### Selecting from films with (110) faces by ionisation energy

The task is to find, among 14 films with (110) faces, one whose ionisation energy equals 7.29 eV within 0.20 eV. Calculations with HSE06 in VASP are done one candidate at a time. Each structure had first been relaxed with a different method, PBE.

For each candidate, the band gap has already been calculated. We collect these values here.

```
candidate    crystal structure                   film  band gap (eV)
MgTe(110)          zinc blende                 20.7 Å          3.192
SiO2(110)               rutile                 12.0 Å          5.632
Si(110)                diamond       17.4 Å, H-capped          1.505
AlP(110)           zinc blende                  5.8 Å          1.094
HfC(110)           zinc blende                  7.1 Å          0.980
ZnTe(110)          zinc blende                  8.7 Å          2.623
RbKAu2(110)            Heusler                  8.7 Å          0.952
BiVO4(110)            I4_1/amd                 10.5 Å          3.894
SiC(110)           zinc blende       18.6 Å, H-capped          2.518
BeSiN2(110)              I-42d                  7.2 Å          3.611
In2SbN(110)                  –  9 Å, N at the surface          0.151
ZnGeP2(110)              I-42d                  7.8 Å          1.381
BeS(110)           zinc blende                  8.6 Å          3.695
CdS(110)           zinc blende                 16.7 Å          2.358
```

Among films with (110) faces, a larger band gap mostly goes with a higher ionisation energy. We use this to guide the search. The search starts with BiVO4(110), which gives 8.69 eV. The value is too high. A smaller band gap is called for, so ZnTe(110) comes next (2.623 eV). The result is 5.76 eV. A straight line through the last two results puts the target at a band gap of about 3.287 eV. Of the remaining candidates, MgTe(110) comes nearest, at 3.192 eV. It gives 6.39 eV. The last two results define a straight line. It reaches the target at a band gap of about 4.005 eV. Among those left, BeS(110) is closest, at 3.695 eV, and gives 7.20 eV. The result matches the target of 7.29 eV. This crystal is the one sought.